Finding the pressure that gives NaZn2TlF6 (Pmm2) the volume per atom we want

At what pressure does the volume per atom of NaZn2TlF6 (Pmm2) reach 13.192 Å³, to within 0.070 Å³? In this example we answer that question with SevenNet-0 calculations in SevenNet. Only the following settings are available for the runs: 0, 2.5, 5 and 7.5 GPa.

The first run, at 0 GPa, gives 14.174 Å³. At the moment the value is too high. It helps to recall that pressure lowers the volume per atom. Following this, we choose 2.5 GPa, and the result is 13.662 Å³. Using a linear estimate based on the last two runs, the target should lie at about 4.8 GPa. We try 5 GPa, the nearest available setting, which gives 13.223 Å³. That falls within the tolerance, and the search is complete.